For SiSn (Pmma), we vary the thickness of a hydrogen-capped film with (100) faces until the minimum direct gap matches 1.824 eV within 0.050 eV. All runs use LDA in GPAW. The available settings are limited to 4.1, 8.3, 12.4 and 16.6 Å.

Our starting point is 16.6 Å, with a result of 0.795 eV. Since the first run starts from the edge of the range and gives too low a value, the search can only move one way. The run with 12.4 Å follows and gives 0.850 eV. A further step in the same direction, to 4.1 Å, gives 1.856 eV. This value is within the tolerance, which ends the search.